For GaAlN2 (P3m1), we search for the thickness of a film with (11-20) faces that gives an electron affinity of 3.828 eV, within 0.020 eV, using PBEsol+D3 as implemented in SIESTA 5.4.2. Before these calculations, the crystal structures are relaxed with PBEsol. We compute this quantity only at 4.7, 6.3, 7.9 and 9.4 Å.

The first run, at 7.9 Å, gives 3.503 eV. This is too low, and a single run does not show which way to go, so we add a second run at 4.7 Å, which gives 3.826 eV. This result lies within the tolerance, and the search ends.